Finding the pressure that gives ScGe2SbTe5 (P3m1) a chosen lattice parameter a

Using VASP with rev-vdW-DF2, we search for the pressure at which ScGe2SbTe5 (P3m1) reaches a lattice parameter a of 4.087 Å, within 0.009 Å. Calculations are available only at the following settings: 0, 2, 4 and 6 GPa.

We start at 0 GPa and obtain 4.215 Å.

The value so far is too high. Since pressure usually shortens the lattice parameters, the next setting should lie on the side this indicates, so we try 4 GPa. It gives 4.109 Å.

Since the last step helped but did not go far enough, the next run is at 6 GPa. It gives 4.063 Å.

The search ends without a matching setting. Between 4 GPa and 6 GPa, which lie next to each other, the result passes through 4.087 Å, but neither of them comes within the tolerance. Of the two, 4 GPa is closer, with 4.109 Å. Interpolating linearly, the target would be reached at about 5.0 GPa.